At what biaxial strain in the (10-10) plane would the density of In4AsP3 (R-3m) reach 6.056 g/cm³, within 0.008 g/cm³? Calculations with MACE-MPA-0 in MACE were used to find out. Only a fixed set of settings was available for the simulations: -2.4, -1.6, -0.8 and 0 %.

The search began at 0 %, which gave 6.008 g/cm³. With the current value too low, the search drew on a basic fact: stretching a crystal usually lowers its density. Following it, the next run was made at -1.6 % and gave 6.109 g/cm³. According to a linear estimate from the last two points, the target lay at about -0.76 %. The run at -0.8 %, the nearest setting, gave 6.058 g/cm³. That was close enough to 6.056 g/cm³, and the search ended after three runs.